Reaching a target lattice parameter c in W3MoO12 (I4mm) through the pressure

To find the pressure at which W3MoO12 (I4mm) has a lattice parameter c of 7.88 Å (within 0.01 Å), I ran PBEsol calculations in VASP 6.6.1. Only 0, 3, 6, 9 and 12 GPa are available as settings for the runs.

The first run, at 12 GPa, gives 7.66 Å.
So far the value is too low. The next setting follows from the fact that pressure usually shortens the lattice parameters, which points to 9 GPa. Its result is 7.70 Å.
The direction was right, but the step was too small. Going further to 3 GPa gives 7.80 Å.
From the last two runs, a linear estimate lands at about -1.8 GPa. At 0 GPa, the closest setting available, the result is 7.88 Å.
With this result inside the tolerance, the search is complete after four runs.